Candidates: 12 crystals of space group R3m. Target: a density of states near the Fermi level of 0.337 states/eV per atom, within 0.010 states/eV per atom. Method TPSS, code VASP, one candidate per run. Before these calculations, all structures were relaxed with r2SCAN.

The table below lists the mean atomic mass already known for each candidate.

| candidate | mean atomic mass (u) |
|---|---|
| In5P3N2 | 69.5 |
| Ag3Au3Sn2 | 144.0 |
| ZrHfCN | 73.9 |
| TiWCN | 64.4 |
| BiFeO3 | 62.6 |
| TiBiO3 | 61.0 |
| Ti4WC2N3 | 44.1 |
| Ti4NbC2N3 | 35.0 |
| TaNb3VN5 | 58.1 |
| Ti4VC2N3 | 30.8 |
| Ti4TaC2N3 | 43.8 |
| Ag3Pd3Sn2 | 110.0 |

The choice follows a trend seen in earlier results for crystals of space group R3m: where the mean atomic mass is higher, the density of states near the Fermi level is mostly lower. The first candidate is TiBiO3, with a calculated density of states near the Fermi level of 0.635 states/eV per atom. To bring the value down, Ag3Pd3Sn2 is taken next, with a higher mean atomic mass of 110.0 u. It gives 0.332 states/eV per atom. This is the crystal that was looked for, after two runs.